Locating a crystal with a given ionisation energy among films with (11-20) faces that contain phosphorus

Which of 8 films with (11-20) faces that contain phosphorus has an ionisation energy of 5.506 eV, to within 0.020 eV? The ionisation energy is calculated for one candidate at a time, with r2SCAN+D3(BJ) in VASP 6.6.1. Structural relaxation was done beforehand, with PBE. For each candidate the band gap is known from earlier work, and the values are shown below.

| candidate | crystal structure | film | band gap (eV) |
|---|---|---|---|
| AlInSbP(11-20) | P3m1 | 4.3 Å | 1.8 |
| Al3As2P(11-20) | P3m1 | 8.0 Å | 1.5 |
| In2AsP(11-20) | R3m | 8.6 Å | 1.3 |
| AlIn2AsP2(11-20) | P3m1 | 10.4 Å | 1.4 |
| Al2AsP(11-20) | P3m1 | 7.9 Å | 2.1 |
| In2PN(11-20) | P3m1 | 7.8 Å | 0.8 |
| Al4SbAsP2(11-20) | R3m | 10.1 Å | 0.7 |
| Al2Ga3P5(11-20) | R3m | 7.8 Å | 1.6 |

Previous work on films with (11-20) faces that contain phosphorus shows that a larger band gap mostly comes with a higher ionisation energy, which gives us a sensible order in which to try the candidates.

We start with Al2AsP(11-20). Its ionisation energy is calculated to be 5.945 eV. This is too high, so the next candidate should have a smaller band gap: In2AsP(11-20), with 1.3 eV. It gives 5.317 eV. The last two results, joined by a straight line, point to a band gap near 1.5 eV. We therefore try Al3As2P(11-20) (1.5 eV), the nearest remaining candidate, and obtain 5.769 eV. A linear estimate from the last two results suggests a band gap of about 1.4 eV. Among those left, AlIn2AsP2(11-20) is nearest, with 1.4 eV. Its result is 5.519 eV. That matches the target of 5.506 eV within the tolerance, and the search is complete after four runs.